**Searching crystals of space group Pm for a given maximum atomic spin moment**

The aim is to find, among 8 crystals of space group Pm, one with a maximum atomic spin moment of 2.121 μB (tolerance 0.100 μB). Each candidate is calculated in turn with WC in FLEUR. All calculations use structures relaxed previously with PBEsol.

Each candidate already has a calculated density of states near the Fermi level from earlier work. These are the values:

| candidate | DOS within 0.2 eV of the Fermi level (states/eV per atom) |
|---|---|
| Fe2CoPtB4 | 0.514 |
| Fe3Pt5 | 0.915 |
| Cr2BiSb3 | 0.594 |
| V2CoPtSi4 | 0.497 |
| Fe2CoNiB4 | 0.493 |
| CoPd4PtSi3 | 0.454 |
| Fe3Co5 | 0.768 |
| NiPt2RuSi4 | 0.354 |

Previous results for crystals of space group Pm say that a higher density of states near the Fermi level mostly means a larger maximum atomic spin moment, at least within this group. The search relies on that.

Starting with NiPt2RuSi4, the maximum atomic spin moment comes out as 0.191 μB.

That is below target. Next is Cr2BiSb3, with a higher density of states near the Fermi level of 0.594 states/eV per atom. Result: 2.077 μB.

That is close enough to 2.121 μB to be within the tolerance, so this crystal is the one sought.